# Adjustment of share of Se replaced by S to a target band gap in In2CdSe4 (I-4)

We determine the share of Se replaced by S for which the band gap of In2CdSe4 (I-4) comes to 1.39 eV, within 0.03 eV, by a sequence of calculations with rSCAN in VASP 6.6.1. Before these calculations, the structures were relaxed with r2SCAN. At settings other than 0, 25, 50, 75 and 100 %, no runs could be done.

The search begins at 100 %, where the result is 1.99 eV. Since the search began at an end of the range and the result there is too high, only one side of the range is left to examine. The calculation at 75 % gives 1.78 eV. By a linear estimate based on the last two runs, the target lies at about 29 %. The next run is therefore at 25 %, with the result 1.51 eV. Drawing a straight line through the two most recent results gives an estimate of about 3 %. At the nearest available setting, 0 %, the value is 1.41 eV. With this value the tolerance is met, and the search is complete.